# The band gap of K2Se (antifluorite) as the biaxial strain in the (001) plane is varied

The task is to find the biaxial strain in the (001) plane at which K2Se (antifluorite) has a band gap of 2.198 eV, to within 0.004 eV, using calculations with PBE in FLEUR. The structures entering these calculations come from an earlier relaxation with PBEsol. Only -1.6, -0.8, 0, +0.8 and +1.6 % are available as settings for the runs, and any answer must be chosen from among them.

A first run at -1.6 % gives a value of 2.251 eV. Since the first run already sat at an end of the range and came out too high, the search can only move the other way. 0 % gives 2.233 eV. Since the last step helped but fell short, we take a further step to +0.8 %. The result is 2.200 eV. This lies within the tolerance of the target, so the search ends here.